**Finding the biaxial strain in the (0001) plane that gives ZnS (P6_3mc) the wanted density**

Our goal here: a density of 4.19 g/cm³ for ZnS (P6_3mc), within 0.01 g/cm³, by choosing the right biaxial strain in the (0001) plane. All runs are done with PBE in GPAW 26.7.0. The available settings are -4.5, -3, -1.5 and 0 %. Nothing in between can be computed.

Our starting point is 0 %, with a result of 4.02 g/cm³. A value that is too low has to be corrected, and because stretching a crystal usually lowers its density, the correction means going to -3 %. That run gives 4.19 g/cm³. That falls within the tolerance, so the search is finished.